Here is how I searched the 12 crystals of space group R3 that contain oxygen for one with a minimum optical phonon frequency of 67 cm⁻¹, to within 4 cm⁻¹. Each minimum optical phonon frequency was calculated separately with PET-OMat-S in UPET. Earlier calculations give the bulk modulus for every candidate, and I have collected these in the following table.

| candidate | bulk modulus (GPa) |
|---|---|
| TiMnAl2O6 | 184 |
| Sc2AlGaO6 | 189 |
| Li2TiWO6 | 85 |
| Cr2InBiO6 | 152 |
| BaHfMn2O6 | 110 |
| ZrTi2MnO6 | 172 |
| Ti2MnSnO6 | 116 |
| HfZnFe2O6 | 170 |
| Sc2AlFeO6 | 178 |
| Cd2WGeO6 | 90 |
| InFe3O6 | 172 |
| ScAlFe2O6 | 189 |

Among crystals of space group R3 that contain oxygen, a higher bulk modulus has mostly gone with a higher minimum optical phonon frequency in earlier results, which helped decide which candidate to try.

For Ti2MnSnO6, the first one I calculated, the result was 87 cm⁻¹. This was too high, which called for a lower bulk modulus. I chose Cd2WGeO6 at 90 GPa, and the result was 70 cm⁻¹. That makes this crystal the one being looked for, and the search stops here.